This entry tracks a search over strain along [100] under uniaxial stress for TiTa (Cmmm). The target is a density of states at the Fermi level of 1.650 states/eV per atom within 0.004 states/eV per atom, and each run uses PBEsol in VASP 6.6.1. We can run at -2.4, -1.6, -0.8 and 0 %, with nothing in between.

Starting point 0 % yields 1.736 states/eV per atom. With the starting run at the edge of the range and its value too high, all remaining candidates lie on one side. Result for -1.6 %: 1.685 states/eV per atom. The target should fall at about -2.70 %, going by a straight line through the last two runs. -2.4 % is the nearest available choice and gives 1.650 states/eV per atom. This meets the tolerance. Search finished.